Target: a mean nearest-neighbour distance of 2.1805 Å for Ba2TiSnO6 (P4/mmm), within 0.0007 Å. I vary the biaxial strain in the (001) plane and calculate with rigid-ion Morse, using LAMMPS 22 Jul 2025. Runs are possible at -1.2, 0, +1.2 and +2.4 % only.

I begin with +1.2 % and get 2.1784 Å. So far the result is too low. I know that stretching a crystal usually moves its atoms apart. That points to +2.4 %, and there I got 2.1820 Å. I found no setting within the tolerance. Between the neighbours +1.2 % and +2.4 % the result passes 2.1805 Å, at about +1.9 % if I draw a straight line. The nearer of the two is +2.4 %, with 2.1820 Å.